Calculations with r2SCAN in VASP 6.6.1 were run on one candidate at a time to find which of 15 crystals that contain carbon had a longitudinal speed of sound of 12.089 km/s, within 0.200 km/s.

The table below gives the known mean atomic mass of each candidate.

| candidate | structure | mean atomic mass (u) |
|---|---|---|
| WC | rock salt | 98 |
| NbWC2 | P4/mmm | 75 |
| TaMo3C4 | Pm-3m | 65 |
| Al4CSN2 | I-42m | 23 |
| In4SeC2S | I-4 | 74 |
| NbV3C4 | Pm-3m | 37 |
| TiNb2SiC4 | P3m1 | 39 |
| Zr2BC | P4/mmm | 51 |
| Si2GeC3 | P6_3mc | 27 |
| Si3C | Imm2 | 24 |
| ZrHfCN | P4/mmm | 74 |
| Si3GeC2 | Cmc2_1 | 30 |
| Sc3InC | Pm-3m | 52 |
| MoC | rock salt | 54 |
| SiC | P3m1 | 20 |

Among crystals that contain carbon, a higher mean atomic mass had mostly gone with a lower longitudinal speed of sound in earlier results, and the choice was guided by this.

1. The first calculation, for In4SeC2S, gave 4.844 km/s.
2. Being too low, the value called for a crystal with a lower mean atomic mass. SiC, at 20 u, was chosen and gave 12.141 km/s.

With a result within the tolerance around the target of 12.089 km/s, this crystal was taken as the match after two runs.